Finding the pressure at which the lattice parameter c of GeBi2Te2S2 (I-4m2) is 11.880 Å, within 0.030 Å, took several LDA calculations in CP2K 2026.2, which I describe below. The settings open to us are 0, 2, 4, 6 and 8 GPa, and no other values can be run.

To begin with I tried 6 GPa, which gave 11.443 Å. The value so far was too low, and since pressure usually shortens the lattice parameters, the next setting had to lie on the side that corrects this. I chose 2 GPa, which gave 11.698 Å.

The last two runs, joined by a straight line, point to about -0.9 GPa. I ran the nearest setting available, 0 GPa, which came out at 11.866 Å. Since this lies within the tolerance, the search was complete after three runs.